The question is at which biaxial strain in the (0001) plane the density of states near the Fermi level of PdGeO2 (R-3m) reaches 0.604 states/eV per atom, within 0.005 states/eV per atom. Calculations with PBEsol in VASP 6.6.1 are used to answer it. No settings other than -2.4, -1.2, 0, +1.2 and +2.4 % could be computed in this series.

The first run, at 0 %, gave 0.624 states/eV per atom.
As the value is too high and the direction is not yet known, a second point was calculated at +2.4 %. The result was 0.586 states/eV per atom.
A straight line through the last two runs reaches the target at about +1.3 %. The nearest available setting, +1.2 %, gave 0.604 states/eV per atom.
This result falls within the accepted tolerance around the target of 0.604 states/eV per atom. No further setting was tested.